We set out to find which share of Sc replaced by Ga gives Sc2O3 (R-3c) a density of 6.283 g/cm³, within 0.100 g/cm³, by calculating with MACE-MPA-0 in MACE 0.3.16. The choice is limited, as the calculations can be carried out only at 0, 37.5, 50, 75 and 100 %.

The first run, at 0 %, gives 3.831 g/cm³. The search began at an extreme setting, and the result came out too low. That leaves settings on one side only. Trying 50 % next gives 4.932 g/cm³. We are heading the right way but have not gone far enough, so 100 % comes next. It gives 6.250 g/cm³. The result is within the tolerance, so the search finishes after three runs.